The question is which biaxial strain in the (10-10) plane brings the density of GaAlN2 (P3m1) to 4.805 g/cm³, within 0.008 g/cm³. Runs with PET-MAD-S 1.6 in UPET 0.3.1 are used to find it. Runs could be carried out at -2.4, -1.6, -0.8 and 0 % and at no other setting.

The initial setting is -2.4 %. It gives 4.912 g/cm³. The value obtained so far was too high. It is known that stretching a crystal usually lowers its density. The next run therefore used -0.8 %, on the side this points to. It gave 4.803 g/cm³. The target was 4.805 g/cm³, and this result lies within the tolerance. The search therefore ends.